Here we search among 13 crystals that contain lithium for one with a density of 7.033 g/cm³, within 0.200 g/cm³. Each candidate is calculated in turn with SevenNet-0+D3(BJ) in SevenNet.

The table below lists the known mean atomic mass of each candidate.

| candidate | mean atomic mass (u) |
|---|---|
| Li4GeS3O (Cmc2_1) | 24 |
| LiBr (CsCl type) | 43 |
| LiScO2 (I4_1/amd) | 21 |
| Na3LiF4 (Pm-3m) | 19 |
| NaLiTaNbO6 (Cm) | 40 |
| LiTi2BiO6 (P4/mmm) | 41 |
| LiTaO2 (P6_3/mmc) | 55 |
| BaLiF3 (cubic perovskite) | 40 |
| Li2TaNbO6 (Amm2) | 38 |
| Li4Si3GeO10 (P1) | 19 |
| Li2HgGeO4 (C222_1) | 44 |
| Li6PBrO5 (F-43m) | 18 |
| Li6LaYSb4 (P2/m) | 63 |

Within crystals that contain lithium, earlier results show the mean atomic masses and densities mostly rising together, with a higher mean atomic mass usually meaning a higher density. This is what guides our choice.

We start with LiTaO2, which gives 9.656 g/cm³. That is too high, so next comes a crystal with a lower mean atomic mass: Li2TaNbO6, whose mean atomic mass is 38 u. It gives 4.487 g/cm³. A straight line through the last two results puts the target at a mean atomic mass of about 46 u. Of the candidates left, Li2HgGeO4 comes nearest (44 u), and it gives 5.704 g/cm³. The results so far and the rule that guided the search indicate that the crystal we are after should have a mean atomic mass between 44 u and 55 u. None of the untried candidates falls in that range, so the search ends here without a match. The closest result was that of Li2HgGeO4, at 5.704 g/cm³.